The aim is to find, among 9 crystals of space group R3m, one with a maximum zone-centre phonon frequency without LO shift of 817.9 cm⁻¹ (tolerance 20.0 cm⁻¹). Candidates are calculated one by one using LDA in VASP. The table below lists the volume per atom of each candidate, taken from earlier calculations.

\begin{tabular}{lr}
\hline
candidate & volume per atom (Å³) \\
\hline
Ga2TeSe & 26.162 \\
AlSbAsP & 26.040 \\
InBN2 & 10.174 \\
In2TeSe & 30.776 \\
MgZn3CdS5 & 20.311 \\
SiGe3 & 21.825 \\
Cd2AsBr & 29.056 \\
Cd2Sn2Se3S & 23.120 \\
Al2Ga3As2P3 & 20.791 \\
\hline
\end{tabular}

Earlier work on crystals of space group R3m suggests that their volumes per atom and maximum zone-centre phonon frequencies without LO shift mostly move in opposite directions, a larger volume per atom going with a lower maximum zone-centre phonon frequency without LO shift. That guided the selection here.

The search begins with SiGe3, whose maximum zone-centre phonon frequency without LO shift comes out at 397.1 cm⁻¹. Too low. Moving to a smaller volume per atom, the search takes InBN2, at 10.174 Å³, which returns 1171.5 cm⁻¹. With the result too high, the next choice is MgZn3CdS5, which has a larger volume per atom (20.311 Å³). The calculation gives 403.0 cm⁻¹. The search was closed at this point. Its rule, together with the values found so far, narrows the volume per atom of the crystal sought to between 10.174 Å³ and 20.311 Å³. None of the candidates still untried lies within that range, and the closest result remains InBN2's, at 1171.5 cm⁻¹.